### Locating the pressure at which Mn4FeCo4Ni4Cu3 (I4mm) attains a given maximum atomic spin moment

The pressure at which the maximum atomic spin moment of Mn4FeCo4Ni4Cu3 (I4mm) attains 2.89 μB, within 0.01 μB, was located by means of PBE calculations in VASP. Runs are available at 0, 2.5, 5 and 10 GPa and at no other settings.

The first calculation, at 0 GPa, gave 2.93 μB.

An extreme setting was used for the first run, and its value exceeded the target. The remaining candidates therefore all lay to one side of it. Moving to 2.5 GPa gave 2.89 μB. The result is within the tolerance, and no further runs were needed. In total the search took two runs.